Crystals that contain tellurium: selection by elastic constant C44

Which of 11 crystals that contain tellurium has an elastic constant C44 of 20.60 GPa, within 0.90 GPa? The elastic constant C44 is calculated for one candidate at a time with PBEsol in CP2K 2026.2.

The table below lists the volume per atom for each candidate, taken from earlier calculations.

| candidate | volume per atom (Å³) |
|---|---|
| CuGeTeSe (P4/mmm) | 21.23 |
| LaTe (rock salt) | 33.33 |
| CdPbTeSe (R3m) | 28.53 |
| CdPbTe2 (R-3m) | 31.08 |
| Cd4TeSe2S (P3m1) | 29.24 |
| PtGeTeSe (P4/mmm) | 21.37 |
| LaTeF (P4/nmm) | 23.27 |
| ZnTe (wurtzite) | 28.55 |
| Cd2TeSe (P3m1) | 31.78 |
| Ge7Te6Se (R3) | 26.70 |
| ZnTe (zinc blende) | 28.46 |

In earlier results for crystals that contain tellurium, those with a larger volume per atom have mostly shown a lower elastic constant C44. The search makes use of this.

The first candidate is CdPbTeSe, with an elastic constant C44 of 27.61 GPa. The result exceeds the target. The next candidate is therefore Cd2TeSe, whose volume per atom is larger at 31.78 Å³, and it yields 11.89 GPa. Linear estimation from the last two results points to a volume per atom near 29.98 Å³. Cd4TeSe2S, whose volume per atom is 29.24 Å³, is the closest left, and it gives 12.02 GPa. The value lies below the target, so ZnTe (wurtzite), whose volume per atom of 28.55 Å³ is smaller, is calculated next, giving 19.41 GPa. The volume per atom of the wanted crystal should lie between 28.53 Å³ and 28.55 Å³, on the evidence of the results so far and the rule behind the search. No untried candidate is to be found there, so the search stopped after four runs. The nearest result was 19.41 GPa, for ZnTe (wurtzite).